## The pressure at which CdTe (zinc blende) reaches the wanted volume per atom

The volume per atom of CdTe (zinc blende) should come to 34.07 Å³, within 0.10 Å³. I searched for the pressure that does this, using r2SCAN+rVV10 in VASP. Keep in mind that the settings are limited to 0, 1, 2 and 4 GPa.

I began with a run at 0 GPa. It came out at 34.80 Å³. The value so far is too high. We know that pressure lowers the volume per atom. So I tried 2 GPa next. It gives 33.34 Å³. A linear estimate from the last two runs puts the target near 1.0 GPa. I used 1 GPa, the closest setting available. The result was 34.03 Å³. So 1 GPa does it, with 34.03 Å³. In total I needed three runs.